### Target band gap in films with (001) faces that contain oxygen

Which of 9 films with (001) faces that contain oxygen has a band gap of 3.38 eV, within 0.20 eV? The band gap is calculated with PBEsol in VASP 6.6.1, one candidate at a time. Earlier calculations give the mean nearest-neighbour distance of each candidate, listed below.

```
candidate      crystal structure                     film  mean nearest-neighbour distance (Å)
La2SO6(001)                 C2/c                   15.9 Å                                 1.86
BaSrCuO4(001)                  –  12 Å, Ba at the surface                                 2.11
HfTiO4(001)                 C2/m                   19.4 Å                                 1.90
BeO(001)                P4_2/mnm                    5.4 Å                                 1.56
SiO2(001)                 rutile                    9.4 Å                                 1.72
Ba2PbO4(001)              I4/mmm                    6.6 Å                                 2.35
Ti3V2O10(001)                  –    7 Å, V at the surface                                 1.83
ZnSnO3(001)                 C2/m                   17.7 Å                                 1.95
IrO2(001)                 rutile                    9.5 Å                                 1.93
```

Earlier results for films with (001) faces that contain oxygen show that those with a larger mean nearest-neighbour distance mostly have a smaller band gap. This guides the choice of candidates.

The first candidate is Ti3V2O10(001), with a band gap of 0.23 eV. That is too low, so a crystal with a smaller mean nearest-neighbour distance comes next: BeO(001), with a mean nearest-neighbour distance of 1.56 Å. It gives 5.36 eV. A linear estimate from the last two results points to a mean nearest-neighbour distance near 1.66 Å. The closest remaining candidate is SiO2(001), at 1.72 Å, with 2.45 eV. Based on the results so far and the search rule, the wanted crystal should have a mean nearest-neighbour distance between 1.56 Å and 1.72 Å. None of the untried candidates lies in this range. The closest result was that of SiO2(001), at 2.45 eV.